# Data for crystals that contain indium: locating a given minimum direct gap

A minimum direct gap of 1.045 eV, to within 0.100 eV, is sought among 12 crystals that contain indium. Each candidate in turn is calculated with RPBE in GPAW 26.7.0. Each structure had first been relaxed with PBEsol. The table below gives the known mean atomic mass of each candidate.

| candidate | structure | mean atomic mass (u) |
|---|---|---|
| AlInBN3 | P2_1 | 32.4 |
| AlInAsN3 | P2_1 | 43.1 |
| Cs2InAgBr6 | Fm-3m | 96.8 |
| In2Si2O7 | C2/m | 36.2 |
| AlIn2P3 | P3m1 | 58.3 |
| InAlSb2 | P3m1 | 96.3 |
| AlInCu2O4 | P-3m1 | 41.6 |
| Ga3InP4 | P-4m2 | 56.0 |
| GaInN2 | Cm | 53.1 |
| GaIn2P3 | P3m1 | 65.4 |
| ScInSiGeO7 | P1 | 33.9 |
| AlInP2 | P3m1 | 50.9 |

Previous work on crystals that contain indium shows that a higher mean atomic mass usually goes with a smaller minimum direct gap. Within crystals that contain indium, this serves as a guide when choosing which candidate to calculate. First, Cs2InAgBr6 is calculated, giving a minimum direct gap of 0.158 eV. The value is too low. A crystal with a lower mean atomic mass is taken next, GaIn2P3 (65.4 u), and gives 0.742 eV. A linear estimate from the last two results places the target at a mean atomic mass of about 49.1 u. The nearest remaining candidate is AlInP2, at 50.9 u, which yields 1.778 eV. On a straight line through the two latest results, the target corresponds to a mean atomic mass of about 61.2 u. Among the remaining candidates AlIn2P3 is nearest, with 58.3 u. Its value is 1.379 eV. Summary of the unsuccessful search: according to the rule used and the results to date, the required mean atomic mass lies between 58.3 u and 65.4 u. No candidate left untried falls in that range. Closest value: 0.742 eV, obtained for GaIn2P3.